Using VASP 6.6.1 with PBEsol, several runs were made to find the strain along [0001] under uniaxial stress at which ErSc (WC type) has a uniaxial stress of -1.1 GPa, allowing a difference of 0.1 GPa. Calculations can only be carried out at the following settings: -1.5, -0.75, +0.75 and +1.5 %.

The first run, at +0.75 %, gives 0.6 GPa. Because more stretching needs more tensile stress, and the value at this point is too high, it makes sense to move to -0.75 %. This run gave -0.6 GPa. Following a straight line through the last two points, the target should be reached at about -1.38 %. At -1.5 %, the closest setting available, the result is -1.2 GPa. This meets the target of -1.1 GPa within the tolerance, and the search ends.